## Picking a crystal by bulk modulus among crystals that contain phosphorus

We search 15 crystals that contain phosphorus for a bulk modulus of 100.0 GPa, within 8.0 GPa, using r2SCAN calculations in VASP, one candidate after another.

Earlier calculations give the volume per atom of each candidate, listed in the table below.

```
candidate           volume per atom (Å³)
MoP (Pnma)                          14.5
Zr2PC (P4/mmm)                      15.9
Al2GaP3 (I-4m2)                     20.4
Al4GaAs3P2 (I-4m2)                  21.8
Be2SiGeP4 (I-4)                     17.1
Mo3P2C (R32)                        13.1
ThP (CsCl type)                     22.5
Ga2BAsP2 (I-4m2)                    17.9
AlGaPN (Pmm2)                       15.1
CdSnAsP (Cc)                        26.9
MoP (WC type)                       14.4
CsMg4As2P (P4/mmm)                  26.3
Y3InP4 (Pm-3m)                      22.7
K4CdAsP (R3m)                       37.3
Al4PN3 (P-43m)                      12.6
```

The choice is guided by earlier results for crystals that contain phosphorus, where a lower bulk modulus is mostly found together with a larger volume per atom. We start with MoP (Pnma). Its bulk modulus comes out as 202.1 GPa. With the value above the target, Y3InP4 is chosen for its larger volume per atom of 22.7 Å³. It yields 86.9 GPa. A straight line through the last two results puts the target at a volume per atom of about 21.8 Å³. Among the candidates left, Al4GaAs3P2 comes nearest (21.8 Å³), and it gives 81.5 GPa. Against the rule of thumb, Al4GaAs3P2 takes the result further from the target. Clearly volume per atom is not the only factor, and the search continues. With the value below the target, Al2GaP3 is chosen for its smaller volume per atom of 20.4 Å³. It yields 90.0 GPa. The result is too low, so the search moves to a smaller volume per atom. For Ga2BAsP2, with 17.9 Å³, the value is 100.1 GPa. Here the search ends, since this is the crystal we wanted.